Exercise: at which pressure does the lattice parameter a of AlGa2In2P5 (R3m) reach 3.994 Å, within 0.001 Å? Calculations with PBE in Quantum ESPRESSO 7.5 answer this. Only the settings 0, 0.5, 1 and 1.5 GPa can be used for runs.

We begin at 0 GPa and obtain 4.023 Å. Because pressure usually shortens the lattice parameters, a result that is too high calls for 1 GPa next. It gives 4.003 Å. Drawing a straight line through the last two points puts the target near 1.45 GPa. We run the nearest setting, 1.5 GPa, and get 3.994 Å. This is within the tolerance, and the search stops here, after three runs.